**Adjusting biaxial strain in the (001) plane to reach a target minimum direct gap in Al2O3 (C2/m)**

The aim is to find the biaxial strain in the (001) plane at which the minimum direct gap of Al2O3 (C2/m) reaches 4.711 eV, within 0.030 eV, using PBE calculations in CP2K 2026.2. Runs are possible only at the following settings: 0, +1, +2 and +3 %.

The first run, at +3 %, gives 4.125 eV. Too low at the extreme setting means the remaining settings are all on one side. The next run uses +2 % and returns 4.334 eV.

Using a straight line through the two latest results gives about +0.2 %, and the run at 0 %, the nearest setting, gives 4.711 eV. The search is complete after three runs, since the value meets the tolerance.